For Fe5Ni4Pt3 (Pm), we look for the biaxial strain in the (001) plane at which the in-plane stress comes to 5.872 GPa, allowing 0.600 GPa either way. We use EAM in LAMMPS 22 Jul 2025 for each calculation. Only the settings -2.4, -1.2, +1.2 and +2.4 % can be used for the runs, so we have to pick from this list.

At +1.2 %, the first calculation gives 2.930 GPa. So far the value is too low. Here some physics helps: more stretching needs more tensile stress. Following that, we try +2.4 % and get 5.606 GPa. That is close enough to the target of 5.872 GPa, so the search stops here after two runs.